The task is to find the biaxial strain in the (010) plane at which HfTi3Si4 (Pmmm) has a volume per atom of 15.38 Å³, within 0.01 Å³. Calculations with PBE in VASP provide the answer. Only the settings 0, +1.5, +3 and +4.5 % are available for runs.

The first run, at +4.5 %, gives 15.59 Å³.

So far the result is too high. We know that stretching a crystal usually gives it more volume. This tells us which side to search, and the next run uses +1.5 %, which gives 15.51 Å³.

The value moved toward the target but did not reach it. You continue to 0 % and get 15.38 Å³.

With this result the search is complete.